## ZrO2 (P2_1/c): finding the share of Zr replaced by Hf that gives the wanted volume per atom

We want the volume per atom of ZrO2 (P2_1/c) to be 11.38 Å³, give or take 0.02 Å³. The setting we change is the share of Zr replaced by Hf. Each run is a PBEsol calculation in VASP. Keep the available settings in mind. They are 0, 25, 50, 75 and 100 %, and nothing in between.

The first try is at 100 %, and it gives 11.28 Å³. Since the first setting was at the end of the list and gave a value that is too low, the remaining settings all lie on one side. We take 75 %. The result is 11.37 Å³. That is within the tolerance, so the search stops here.